### Search among crystals that contain indium for a target volume per atom

Which of 16 crystals that contain indium has a volume per atom of 11.7 Å³ within 0.8 Å³? Candidates are calculated one after the other with LDA in VASP.

The following table lists the candidates with their mean atomic masses, which are known beforehand.

| candidate | structure | mean atomic mass (u) |
|---|---|---|
| TaInSn2O6 | P4/mmm | 62.9 |
| In4Te2SeS | P3m1 | 103.2 |
| GaInSb2 | Cm | 107.0 |
| InPb2AsO6 | P4/mmm | 70.0 |
| In2CdS4 | spinel | 67.2 |
| InCoCu | P3m1 | 79.1 |
| InCuPd2 | P4/mmm | 97.8 |
| In2Se3 | R-3m | 93.3 |
| AlIn3O6 | R32 | 46.7 |
| Al2InBP4 | R3m | 37.9 |
| InBN2 | P3m1 | 38.4 |
| Hf3Ga3In2 | P-6m2 | 121.8 |
| Ga2InAs2N | P3m1 | 69.7 |
| InBi3N4 | Pm-3m | 99.7 |
| GaIn3P4 | I-43m | 67.3 |
| GaInTe3 | Cmc2_1 | 113.5 |

For crystals that contain indium, earlier results indicate that a higher mean atomic mass mostly goes with a larger volume per atom. The next candidate is chosen on this basis.

The first candidate is GaIn3P4. Its volume per atom comes out as 18.9 Å³.

Since the value is above the target, InBN2 is chosen next for its lower mean atomic mass of 38.4 u. It yields 10.2 Å³.

A straight line through the last two results puts the target at a mean atomic mass of about 43.4 u. Of the remaining candidates, AlIn3O6 comes nearest (46.7 u), and it gives 11.3 Å³.

This crystal is the one sought, and the search ends.